Searching crystals that contain rhenium for a chosen formation energy

This part looks for a crystal among 12 crystals that contain rhenium whose formation energy is 0.2409 eV/atom, with a tolerance of 0.0400 eV/atom. Candidates are calculated one after the other with rev-vdW-DF2, using VASP. Earlier calculations give the mean nearest-neighbour distance for every candidate, as shown in the following table.

```
candidate         mean nearest-neighbour distance (Å)
ReSnSe4 (P3m1)                                   2.63
Nb2ReMoS8 (Pmm2)                                 2.43
ReTe2 (P6_3/mmc)                                 2.70
Re2TeSe2S (P3m1)                                 2.52
VReSe4 (P-6m2)                                   2.51
Re4TeSe4S3 (Pm)                                  2.46
ZrReSnSe6 (P3m1)                                 2.65
ReTeS (Pm)                                       2.50
TiReSe2S2 (P3m1)                                 2.45
PtReS4 (P2/m)                                    2.39
PdReTe2Se2 (Pm)                                  2.56
Cr2ReMoO12 (Pm)                                  1.74
```

For crystals that contain rhenium, previous calculations suggest that a larger mean nearest-neighbour distance usually goes together with a higher formation energy. The search made use of this trend.

1. Starting with Nb2ReMoS8, the formation energy comes out as −0.9825 eV/atom.
2. The value is too low. The next choice is therefore ZrReSnSe6, which has a larger mean nearest-neighbour distance of 2.65 Å, and its result is −0.5195 eV/atom.
3. This is too low, so the next candidate has a larger mean nearest-neighbour distance: ReTe2, with 2.70 Å. It gives 0.2134 eV/atom.

This is within the tolerance of the target, so this crystal is the one that was looked for.